Calculations with PBEsol in VASP are used to answer one question: at which pressure does NbVO5 (Cm) reach an effective hole mass of 1.96 mₑ, within 0.01 mₑ? Only a fixed set of settings can be run: 0, 4, 8, 12 and 16 GPa.

The search begins at 8 GPa, and this run gives 1.89 mₑ. Too low. Since one run gives no direction, the next run is at 4 GPa, and it yields 1.96 mₑ. That value is near enough to the target, so we stop after two runs.